Goal: the thickness of a film with (10-10) faces at which the minimum direct gap of CdTe (wurtzite) reaches 2.00 eV, within 0.03 eV. Calculations use HSE06@PBE in GPAW 26.7.0. Structures come from an earlier relaxation with PBE. Calculations can be done for 4, 8.1, 12.1 and 16.2 Å and for no other settings.

First setting 12.1 Å. The value comes out as 1.82 eV.

The value lies below the target. A second run at 16.2 Å should show the direction. It gives 1.70 eV.

The change was in the wrong direction. A run at 8.1 Å, on the other side, gives 2.01 eV.

The value is within the tolerance. The target was 2.00 eV. Runs made: three runs.